Calculations with PBEsol, run in VASP, are used to find the pressure that brings the density of BaMnAsP (I4/mmm) to 5.69 g/cm³, allowing 0.01 g/cm³ either way. The calculations can only be run at a fixed set of settings, however: 0, 0.5, 1 and 2 GPa.

A first calculation at 0 GPa comes out at 5.59 g/cm³. At this point the value is too low. It is well established that pressure raises the density, so 0.5 GPa is the sensible next step. It gives 5.64 g/cm³. A straight line through the last two runs reaches the target at about 1.00 GPa. The nearest available setting is 1 GPa, which gives 5.69 g/cm³. That lies within the tolerance, and no further runs are needed.